Calculations with HSE06 in VASP 6.6.1 were run to find the share of Si replaced by Sn that brought the band gap of Si (diamond) to 1.13 eV within 0.05 eV. Structural relaxation had been done separately, with PBEsol. No runs could be made outside the settings 0, 37.5, 62.5 and 75 %.

The starting point was 37.5 %. The result was 1.01 eV.

Too low. A further run at 0 % was made to establish the direction and returned 1.16 eV. The result met the target of 1.13 eV within the tolerance, so no further runs were made.